Calculations with r2SCAN in the unnamed code are used to determine the biaxial strain in its plane at which Bi2Te3 (single layer) attains a minimum direct gap of 1.486 eV, to within 0.007 eV. It should be kept in mind that the available settings are restricted to 0, +0.75, +1.5 and +2.25 %, and no calculation can be performed between or beyond them.

A first calculation at 0 % yields 1.622 eV. The search began at an end of the available settings, where the result proved too high. With every remaining option on the opposite side, the natural next step was +0.75 %, and it produced 1.576 eV. Taking the last two results as lying on a straight line gives an estimate of about +2.22 % for the target. The closest setting available is +2.25 %, where the calculation gives 1.486 eV. The result falls within the tolerance of the target, and the search is complete after three runs.